Which pressure gives BaF2 (fluorite) the minimum direct gap we want?

For BaF2 (fluorite), which pressure gives a minimum direct gap of 7.276 eV, within 0.030 eV? I find out by running PBEsol+D3 calculations in SIESTA 5.4.2. You can choose among 0, 4, 8 and 12 GPa, since these are the settings at which runs can be done.

My first run, at 0 GPa, gives 7.004 eV. Because the first setting was already the last one available in its direction, a value that is too low leaves me with one side to search. I pick 8 GPa and obtain 7.485 eV. By a straight line through the two most recent points, the target lies at about 4.5 GPa. At 4 GPa, the closest setting I can use, I get 7.269 eV. That is close enough to 7.276 eV, and the search ends.